I looked for the biaxial strain in the (001) plane at which Zn2SnO4 (Pbam) has a mean nearest-neighbour distance of 1.9636 Å, within 0.0005 Å. The runs used PBEsol in SIESTA. We can only run it at -0.5, 0, +0.5 and +1 %.

I began with a run at 0 %. It came out at 1.9603 Å. We are too low at this point. It is known that stretching a crystal usually moves its atoms apart. That points to +0.5 %, which gives 1.9638 Å. This lies within the tolerance of the target. The search took two runs. Between the runs, an interpolation puts exactly 1.9636 Å near +0.471 %.